There are 8 crystals of space group P-43m that contain selenium to choose from. We want one with a band gap of 0.310 eV, give or take 0.070 eV. We calculate one candidate at a time with LDA in GPAW. The structures used here come from an earlier relaxation with PBE.

We already know the mean atomic mass for all candidates. The table shows these values.

```
candidate   mean atomic mass (u)
NaLi3TiSe4                 45.28
CdNiAg3Se4                 90.07
Na3YMgSe4                  55.34
Na3YZnSe4                  59.90
NaTiCu3Se4                 64.15
TaCu3Se4                   85.93
Na3SrYSe4                  62.38
Na3CaYSe4                  57.09
```

Among crystals of space group P-43m that contain selenium, a higher mean atomic mass mostly goes with a smaller band gap. This is known from earlier results. It guided my choice.

The first candidate is Na3SrYSe4. Its band gap comes out as 2.127 eV.

That value is too high. We move to a higher mean atomic mass and take CdNiAg3Se4, whose mean atomic mass is 90.07 u. The result is 0.000 eV.

From the last two results, a straight line suggests a mean atomic mass near 86.03 u. We take TaCu3Se4, whose mean atomic mass is 85.93 u. The result is 1.514 eV.

After three runs, the search did not find the wanted crystal. Its mean atomic mass should lie between 85.93 u and 90.07 u, given the search rule and the results so far. We have no untried candidate with a mean atomic mass in that range. Of the crystals we tried, CdNiAg3Se4 came closest, with 0.000 eV.